### Target volume per atom of Si11Ge (Pmm2) and the corresponding strain along [010] under uniaxial stress

This memo sets out a search for the strain along [010] under uniaxial stress giving Si11Ge (Pmm2) a volume per atom of 20.45 Å³ within 0.02 Å³, using PBEsol calculations in GPAW 26.7.0. For this study, calculations are possible at 0, +1, +2 and +3 % and at no other setting.

The initial run was made at +2 % and gave 20.57 Å³.

Because stretching a crystal usually gives it more volume, a value that is too high points towards 0 %. That setting is run next and yields 20.34 Å³.

The last two runs, joined by a straight line, point to about +1.0 %. The run at +1 %, the nearest available, gives 20.46 Å³.

The value falls within tolerance, which concludes the search after three runs.